I ask at which strain along [001] under uniaxial stress the effective hole mass of Li4SiGeO6 (Cm) reaches 2.250 mₑ, within 0.030 mₑ, and answer it with PBEsol calculations in VASP. Only the settings -2.4, -1.2, 0, +1.2 and +2.4 % are open to calculation.

At 0 % the result is 2.565 mₑ. The value is above the target. A single run does not tell me the direction, so I try +2.4 % next and get 2.930 mₑ. A straight line through the last two runs reaches the target at about -2.1 %. The nearest setting available is -2.4 %, which gives 2.257 mₑ. The result falls inside the tolerance, and I stop the search at this point.